Using PET-OMat-S in UPET, the volume per atom of 12 crystals that contain indium is calculated one candidate at a time until one lies within 0.90 Å³ of 11.81 Å³. The table below gives the known mean atomic mass of every candidate.

```
candidate,mean atomic mass (u)
Al5In4Ni6 (R3),63.1
InNi3AgBi (P3m1),101.3
Y4Sc2GaInN8 (Pm),46.4
Ga2InSb2P (I-4m2),88.1
InTlAg2S4 (I-4),82.9
Ga2InP3 (P6_3mc),57.9
GdIn (CsCl type),136.0
Sc3InN4 (I4/mmm),38.2
Cs7K5In2As6 (Pm),90.3
GaInSbAs (Pmc2_1),95.3
Mg2VInO6 (Cc),31.0
Cs2ScInBrCl5 (I4mm),68.3
```

Since earlier results for crystals that contain indium mostly pair a higher mean atomic mass with a larger volume per atom, the candidates are chosen accordingly.

The first candidate is GaInSbAs, with a volume per atom of 29.84 Å³. This is too high, so a crystal with a lower mean atomic mass is next: Sc3InN4, with a mean atomic mass of 38.2 u. It gives 11.92 Å³. This crystal satisfies the tolerance and is the one looked for, and the search concludes after two runs.